Screening crystals of space group P3m1 that contain phosphorus by effective electron mass

I looked for one of 8 crystals of space group P3m1 that contain phosphorus with an effective electron mass of 0.337 mₑ within 0.008 mₑ, calculating the candidates one by one with r2SCAN in GPAW 26.7.0. Bear in mind that the structures were relaxed with a different method, PBEsol, before these runs. From earlier calculations, the minimum direct gap of each candidate is as follows:

\begin{tabular}{lr}
\hline
candidate & minimum direct gap (eV) \\
\hline
AlIn2As2P & 1.023 \\
AlGaInP3 & 1.569 \\
AlBP2 & 1.565 \\
Al2GaIn3P6 & 1.245 \\
Al5InP6 & 2.476 \\
AlIn2AsP2 & 1.180 \\
GaInBP3 & 0.413 \\
Ga2InAsP2 & 1.186 \\
\hline
\end{tabular}

Past results for crystals of space group P3m1 that contain phosphorus show the minimum direct gap and effective electron mass rising together for the most part, with a larger minimum direct gap generally meaning a larger effective electron mass. That shaped the order of the search.

First up was AlIn2As2P, at 0.077 mₑ.

The value falls short, which calls for a larger minimum direct gap. Al5InP6, with 2.476 eV, gave 0.336 mₑ.

This crystal fits the target, so no further candidates needed checking.